This search concerns IrO2 (rutile): which biaxial strain in the (001) plane gives a density of 11.67 g/cm³, within 0.04 g/cm³? Each run is a PBE calculation in CP2K. We can only run the calculations at -2.4, -1.2, 0, +1.2 and +2.4 %.

At +2.4 %, the first result is 11.11 g/cm³. Because stretching a crystal usually lowers its density and the current value is too low, the next setting to try is +1.2 %. This yields 11.29 g/cm³.

A straight line through the last two runs reaches the target at about -1.3 %. The nearest available setting is -1.2 %, which gives 11.67 g/cm³. This is within the tolerance, so the search ends here.